Suppose we need the density of La7Ni3 (P6_3mc) to be 6.55 g/cm³, within 0.02 g/cm³. Calculations with MACE-MPA-0 in MACE 0.3.16 tell us which biaxial strain in the (10-10) plane achieves this. Calculations are available only at the following settings: -1, 0, +1 and +2 %.

At -1 %, the first run gives 6.75 g/cm³. With the result too high, we can rely on a simple physical fact: stretching a crystal usually lowers its density. The setting that this suggests next is 0 %, and it gives 6.67 g/cm³. Continuing in the same direction to +1 % gives 6.60 g/cm³, as the previous step had not gone far enough. From a linear estimate based on the last two runs, the target should be reached near +1.7 %. The closest setting we can use is +2 %, and it yields 6.52 g/cm³. The search ends without a match. The target of 6.55 g/cm³ lies between the results for +1 % and +2 %, two neighbouring settings, yet neither is close enough. Of the two, +2 % comes nearest, with 6.52 g/cm³. Interpolating linearly between them places the target at roughly +1.6 %.